Candidates: 10 crystals of space group Cm that contain nitrogen. Target bulk modulus 249 GPa ± 6 GPa. One calculation per candidate, PET-OMAD-S, UPET. Earlier calculations give the following formation energy for the candidates.

```
candidate	formation energy (eV/atom)
Al5Ga2InN8	-1.0579
GaB5As3N3	-0.0970
ScIn5N6	-0.3039
GaIn3AsN3	0.0506
GaInB6P4N4	-0.1509
Al4Ga4P7N	-0.4493
ScGaInN3	-0.7517
Ga3InAsN3	-0.1156
Ta5VN6	-1.2763
Y2ScAl8InN12	-1.3997
```

For crystals of space group Cm that contain nitrogen, earlier results give a trend: where the formation energy is higher, the bulk modulus is mostly lower. The choice of candidates follows this.

1. Run 1, ScGaInN3: bulk modulus 147 GPa.
2. To bring the result up, Ta5VN6 is calculated next, with a lower formation energy of -1.2763 eV/atom. It gives 295 GPa.
3. Estimate by straight line: formation energy ≈ -1.1132 eV/atom. Next Al5Ga2InN8 (-1.0579 eV/atom): 184 GPa.

End of search, no crystal found. Bounds on formation energy implied by the results and the guiding rule: -1.2763 eV/atom to -1.0579 eV/atom. No untried candidate lies inside these bounds. Closest: Ta5VN6 (295 GPa).